To find the biaxial strain in the (001) plane that brings the density of Ca3Ga8 (Immm) to 4.69 g/cm³ (tolerance 0.01 g/cm³), we ran a series of PET-OMat-S calculations in UPET 0.3.1. Only the settings -1, 0, +1 and +2 % are accessible in the present set of runs.

Our initial setting of 0 % gives 4.62 g/cm³. At this stage the result was too low. It is known that stretching a crystal usually lowers its density, so −1 % was chosen next, giving 4.69 g/cm³. This lies within the tolerance, and the search for 4.69 g/cm³ ended after two runs.